The question is at which shear strain between [001] and [100] the mean nearest-neighbour distance of TiNiSiGe (Pmn2_1) reaches 2.4245 Å, within 0.0008 Å. Calculations with PBE in VASP answer it. No runs can be made at settings other than 0, +2.25, +4.5 and +6.75 %.

The first run is made at +4.5 %. It gives 2.4268 Å.

The result lies above the target. The direction of change is not yet known. A second run follows at +6.75 %. It gives 2.4230 Å. The settings +4.5 % and +6.75 % are neighbours in the range. The target of 2.4245 Å lies between their results. Neither result is within the tolerance. The closer one is +6.75 %, with 2.4230 Å. A straight line between the two results reaches the target at about +5.9 %.